We have 12 crystals of space group C2 that contain phosphorus and want one whose band gap is 1.98 eV, give or take 0.08 eV. The band gap is calculated with GPAW 26.7.0 at the HSE06@PBE level, one crystal at a time. These calculations start from crystal structures that had been relaxed with another method, namely r2SCAN. We can make use of the mean atomic mass, which is known for every candidate and given in this table.

<table>
<tr><th>candidate</th><th>mean atomic mass (u)</th></tr>
<tr><td>Al8Sb4As3P</td><td>59.91</td></tr>
<tr><td>Zn2Ge2AsP3</td><td>55.48</td></tr>
<tr><td>In5As2P3</td><td>81.69</td></tr>
<tr><td>Ga3InB2P6</td><td>44.29</td></tr>
<tr><td>KInP2S7</td><td>40.03</td></tr>
<tr><td>Al5As2P3</td><td>37.77</td></tr>
<tr><td>MgCdSi2As2P2</td><td>50.58</td></tr>
<tr><td>Ga2In3P5</td><td>63.88</td></tr>
<tr><td>Ga3AsP2O12</td><td>29.89</td></tr>
<tr><td>AlGa2P3</td><td>43.23</td></tr>
<tr><td>Al2Ga3InP6</td><td>46.98</td></tr>
<tr><td>Ga6Sb2AsP3</td><td>69.14</td></tr>
</table>

For crystals of space group C2 that contain phosphorus, earlier results suggest that the band gap is mostly smaller where the mean atomic mass is higher. This is our guide in choosing the next candidate.

Our first calculation is for Ga2In3P5, and it gives 1.71 eV.

The result is below the target, so the next candidate should have a lower mean atomic mass. We choose Al8Sb4As3P, with 59.91 u, and get 1.78 eV.

A straight line through the last two results puts the target at a mean atomic mass of about 48.57 u. Of the crystals left, Al2Ga3InP6 comes nearest, with 46.98 u, and it gives 2.27 eV.

A linear estimate from the last two results suggests a mean atomic mass of about 54.63 u. Among those left, Zn2Ge2AsP3 is nearest at 55.48 u. Its result is 1.78 eV.

Using a linear estimate from the last two results, the target should lie at a mean atomic mass of about 52.01 u. The nearest candidate left is MgCdSi2As2P2, at 50.58 u, which gives 1.97 eV.

MgCdSi2As2P2 meets the target with 1.97 eV.